The task is to find a crystal among 10 crystals of two elements whose effective electron mass is 0.14 mₑ. A deviation of 0.02 mₑ is allowed. We calculate one candidate after another with r2SCAN in GPAW. These calculations start from structures relaxed with rev-vdW-DF2. We start from known values. The table shows the minimum direct gap of each candidate, taken from earlier calculations.

| candidate | minimum direct gap (eV) |
|---|---|
| BN (R3m) | 5.338 |
| GeS (Pnma) | 1.361 |
| SnSe (Cmcm) | 0.546 |
| SiC (P6_3/mmc) | 1.189 |
| SeBr (Aea2) | 1.550 |
| WSe2 (P6_3/mmc) | 1.642 |
| PbSe (Cmcm) | 1.099 |
| GeC (P6_3/mmc) | 0.713 |
| BN (P6_3/mmc) | 4.127 |
| WS2 (P6_3/mmc) | 1.929 |

Among crystals of two elements, a larger minimum direct gap mostly goes with a larger effective electron mass. This is known from earlier results. It guides the choice of candidates.

The first calculation is for BN (P6_3/mmc). It gives 0.54 mₑ. The last result is too high. We therefore try PbSe, whose minimum direct gap of 1.099 eV is smaller. This gives 0.15 mₑ. The value agrees with 0.14 mₑ within the tolerance. So this crystal is the one we wanted.